Among 10 crystals of the Cu3Au type, one is sought whose transverse speed of sound is 1.150 km/s, within 0.070 km/s. Each candidate is calculated in turn, using PET-MAD-S 1.6 in UPET. Below, the volume per atom of each candidate is given. All values stem from earlier calculations.

<table>
<tr><th>candidate</th><th>volume per atom (Å³)</th></tr>
<tr><td>InPt3</td><td>16.19</td></tr>
<tr><td>TaIr3</td><td>14.87</td></tr>
<tr><td>NaIn3</td><td>25.12</td></tr>
<tr><td>Au3Pd</td><td>17.08</td></tr>
<tr><td>YSn3</td><td>25.95</td></tr>
<tr><td>Cu3Pt</td><td>12.51</td></tr>
<tr><td>Cu3Pd</td><td>12.36</td></tr>
<tr><td>ZrCd3</td><td>21.06</td></tr>
<tr><td>Ag3Pd</td><td>16.74</td></tr>
<tr><td>Al3Cu</td><td>14.51</td></tr>
</table>

Among crystals of the Cu3Au type, the volume per atom and the transverse speed of sound mostly move in opposite directions. So a larger volume per atom points to a lower transverse speed of sound. This guides the next choice.

The first candidate is Au3Pd. Its transverse speed of sound comes out as 1.304 km/s. This is too high. So the next candidate should have a larger volume per atom. It is ZrCd3, with a volume per atom of 21.06 Å³. It gives 1.592 km/s. The value for ZrCd3 does not follow the rule of thumb. It moved away from the target. Other factors besides the volume per atom matter. The search continues. A result above the target calls for a crystal with a larger volume per atom. The next candidate, NaIn3 (25.12 Å³), gives 1.534 km/s. Since this is too high, YSn3 is chosen next. Its volume per atom, 25.95 Å³, is larger. It gives 1.177 km/s. This is the crystal that was looked for. The search ends here.